The goal is a formation energy of -2.96 eV/atom, within 0.10 eV/atom, among 15 crystals that contain aluminium. Each candidate is calculated in turn, using LAK in VASP 6.6.1.

From earlier calculations, the volume per atom of every candidate is already known:

```
candidate             volume per atom (Å³)
Al3Ni2Rh (P-3m1)                      12.7
LiAlO2 (I4_1/amd)                      7.8
AlBSbP (P3m1)                         20.0
Sc2Al2InN5 (R-3m)                     10.6
LaLuAl2O6 (Imm2)                      10.7
SrTiAl2O6 (R32)                       10.3
AlAuTe2 (P-3m1)                       26.0
Al3Ru2 (I4/mmm)                       13.8
AlB2PN2 (P3m1)                         9.7
Al2InN3 (P3m1)                        12.3
Al2GaB3Sb6 (P3m1)                     24.6
Li2Al3AgTe6 (P31m)                    27.9
AlCuTe2 (R3m)                         29.0
TiAlMo2C2 (P6_3/mmc)                  12.4
HfAlPd2 (I4/mmm)                      16.9
```

Earlier results for crystals that contain aluminium show that those with a larger volume per atom mostly have a higher formation energy. This guides the choice of candidates. For Al2InN3, the first candidate, the result is -0.99 eV/atom. Above target, so we choose a smaller volume per atom. LiAlO2 (7.8 Å³) gives -2.97 eV/atom. Here the search ends, since this is the crystal that was looked for.